The target was a mean nearest-neighbour distance of 2.86 Å, within 0.01 Å, among 12 crystals of space group P3m1 that contain selenium. Each candidate was calculated separately with rev-vdW-DF2 in VASP 6.6.1. The mean atomic mass was already known for every candidate, as listed below.

```json
[
  {"candidate": "Hf2TiTa2Se10", "mean atomic mass (u)": 103.76},
  {"candidate": "Ti4Se7S", "mean atomic mass (u)": 64.69},
  {"candidate": "TaSnTe3Se", "mean atomic mass (u)": 126.91},
  {"candidate": "TaNbTe3Se", "mean atomic mass (u)": 122.60},
  {"candidate": "In4Se3S", "mean atomic mass (u)": 91.03},
  {"candidate": "Nb2Te2SeS", "mean atomic mass (u)": 92.01},
  {"candidate": "Re2Mo2SeS7", "mean atomic mass (u)": 72.31},
  {"candidate": "Sc2Ge2Se2S3", "mean atomic mass (u)": 54.37},
  {"candidate": "ZrWSeS3", "mean atomic mass (u)": 75.04},
  {"candidate": "ReSnSe4", "mean atomic mass (u)": 103.47},
  {"candidate": "V3WTe2Se6", "mean atomic mass (u)": 88.81},
  {"candidate": "ZrTi2Se3S3", "mean atomic mass (u)": 57.78}
]
```

In earlier results for crystals of space group P3m1 that contain selenium, those with a higher mean atomic mass had mostly shown a larger mean nearest-neighbour distance. The candidates were selected on this basis. The search started with TaNbTe3Se, for which the result was 2.74 Å. Since the value was below the target, the search moved to a higher mean atomic mass with TaSnTe3Se, at 126.91 u, which gave 2.86 Å. The result matched the target of 2.86 Å within the tolerance, so this crystal was the one sought.